**On the pressure at which AlNi (CsCl type) attains a set lattice parameter a**

Sought: the pressure at which the lattice parameter a of AlNi (CsCl type) reaches 2.8630 Å, within 0.0020 Å. This is answered by calculations with PET-OMat-S in UPET. No settings other than 0, 2, 4 and 8 GPa are available for runs.

First, 8 GPa is tried, giving 2.8420 Å. The value so far is too low. Since pressure usually shortens the lattice parameters, 2 GPa was run next. It gave 2.8739 Å. A linear estimate from the last two runs puts the target near 4.1 GPa. The closest setting available is 4 GPa, which gives 2.8627 Å. The target is reached within the tolerance, and the search is stopped.

The runs are collected in the following table, in the order in which they were carried out.

\begin{tabular}{lr}
\hline
pressure (GPa) & a (Å) \\
\hline
8 & 2.8420 \\
2 & 2.8739 \\
4 & 2.8627 \\
\hline
\end{tabular}